**Finding a target ionisation energy among films that contain gallium**

Which of 12 films that contain gallium has an ionisation energy of 4.766 eV, within 0.050 eV? We calculate the ionisation energy for one candidate at a time, with r2SCAN+D3(BJ) in GPAW 26.7.0. Before these calculations, all structures had been relaxed with PBE.

The table shows the band gap for each candidate. These values come from earlier calculations.

```
candidate           crystal structure                     film  band gap (eV)
Al2GaP3(100)                    I-4m2                    7.8 Å          1.694
LiGaSe2(11-20)                    R3m                    8.1 Å          1.708
Al5Ga5As6P4(11-20)                  –   10 Å, P at the surface          1.153
AlGaTlP3(010)                    Imm2                    4.0 Å          1.634
GaSb(110)                 zinc blende                    8.8 Å          0.751
GaInAs2(11-20)                   P3m1                    6.3 Å          1.121
Al2GaP2N(100)                   I-4m2                    7.3 Å          1.262
Ga4BiSbP2(11-20)                    –   8 Å, Bi at the surface          1.202
Ga2O3(100)                       C2/m                   12.1 Å          2.593
Ga2Se3(010)                        Cc                   18.0 Å          1.591
Ga3Sb2P(100)                    I-4m2                    8.5 Å          0.587
GaAlAs2(11-20)                      –  10 Å, As at the surface          1.149
```

For films that contain gallium, earlier results link band gap and ionisation energy. Where the band gap is larger, the ionisation energy is mostly higher too. This helps us pick candidates.

Our first choice is GaAlAs2(11-20). The calculated ionisation energy is 5.439 eV. This is too high. So we pick a crystal with a smaller band gap: Ga3Sb2P(100), with 0.587 eV. It gives 4.794 eV. The result is close enough to 4.766 eV, and the search stops here.